### Screening crystals of space group P2_1/c for a target volume per atom

The question is which of 10 crystals of space group P2_1/c reaches a volume per atom of 12.6 Å³, with a tolerance of 0.4 Å³. Candidates are calculated individually with r2SCAN in the unnamed code.

For each candidate, the mean atomic mass is available in advance:

| candidate | mean atomic mass (u) |
|---|---|
| MgAlPO5 | 20.3 |
| ZrSnO4 | 45.7 |
| TiO2 | 26.6 |
| NbVSe4 | 76.6 |
| PdPtSe4 | 102.9 |
| NiPtAs4 | 92.2 |
| NbSbO4 | 46.4 |
| K6Si2O7 | 26.9 |
| ZrSiO4 | 30.6 |
| NiPtGe2 | 99.8 |

The choice is guided by earlier results for crystals of space group P2_1/c: a larger volume per atom is mostly found where the mean atomic mass is higher.

Starting with K6Si2O7, the result is 16.9 Å³. Since the value is above the target, a crystal with a lower mean atomic mass is chosen next. This is MgAlPO5 (20.3 u), which gives 12.4 Å³. This is within the tolerance. The search ends after two runs with this crystal.